Calculations with PET-OMat-S in UPET were used to find the pressure at which Al4C3 (R-3m) has a lattice parameter c of 24.33 Å, within 0.04 Å. No setting other than 0, 4, 8, 12 and 16 GPa is accessible to the calculations.

A first calculation at 0 GPa yielded 25.10 Å. So far the result is too high. It is known that pressure usually shortens the lattice parameters. The search therefore moves to 8 GPa. There the value is 24.69 Å.

A straight line through the last two runs reaches the target at about 15.0 GPa. The nearest available setting is 16 GPa, which gave 24.35 Å. This meets the tolerance. In total, the search required three runs.